### Finding the pressure that gives Rb (bcc) a chosen volume per atom

The aim here is a volume per atom of 51.8 Å³ for Rb (bcc), to within 2.0 Å³, by adjusting the pressure. Each trial is a calculation with PBEsol in VASP 6.6.1. Only the following settings can be computed: 0, 2, 4, 6 and 8 GPa.

Starting at 6 GPa, the calculation returns 44.6 Å³. It is known that pressure lowers the volume per atom. Because the result obtained so far is too low, the next run uses 4 GPa, and it yields 50.5 Å³. This is close enough to the target of 51.8 Å³, so the search stops after two runs.